This workflow looks for the biaxial strain in the (001) plane that brings the mean nearest-neighbour distance of AgAu3 (Cu3Au type) to 2.9073 Å, with a tolerance of 0.0007 Å. The calculations use r2SCAN in the unnamed code. Runs are available only at the following settings: 0, +0.5, +1 and +1.5 %.

At 0 %, the first calculation gives 2.9094 Å. Because the first run was made at an extreme setting and came out too high, every remaining choice lies on one side of it. The workflow therefore moves to +1 %, and this run returns 2.9024 Å.

A linear estimate from the last two results places the target near +0.30 %. The next run is therefore at +0.5 %, the closest setting available, and it gives 2.9057 Å. No available setting meets the tolerance. The neighbouring settings 0 % and +0.5 % give results on either side of 2.9073 Å, and of the two, +0.5 % comes closest with 2.9057 Å. Interpolating linearly between them places the target near +0.28 %.